# Search over the biaxial strain in the (0001) plane for a target density in YScGaN3 (P3m1)

Objective: the biaxial strain in the (0001) plane at which YScGaN3 (P3m1) has a density of 5.927 g/cm³, to within 0.020 g/cm³. Method: PET-OMAD-S as implemented in UPET. Calculations are available only at the following settings: -3, -2, -1 and 0 %.

An initial run at −1 % gives 5.963 g/cm³. It is known that stretching a crystal usually lowers its density. As the value so far is too high, the search moves to 0 %, which gives 5.874 g/cm³. The target of 5.927 g/cm³ falls between the results of the adjacent settings −1 % and 0 %, and neither result lies within the tolerance, so no setting qualifies. The best available is −1 %, giving 5.963 g/cm³. Interpolating linearly gives an estimate of about −0.6 %.